Choice of the biaxial strain in the (0001) plane for a given band gap of Sr2HgB2O6 (R-3m)

Calculations with PBEsol in SIESTA 5.4.2 are used to find at which biaxial strain in the (0001) plane the band gap of Sr2HgB2O6 (R-3m) comes to 1.545 eV, within 0.004 eV. The geometries used here come from a prior r2SCAN relaxation. Only the settings -3, -2, -1 and 0 % can be used.

The first run, at 0 %, gives 1.565 eV. The first run was at an end of the available range, and the result came out too high. This leaves settings on one side only. The next choice is -1 %, which gives 1.546 eV. The result meets the target of 1.545 eV within the tolerance. The search ends after two runs.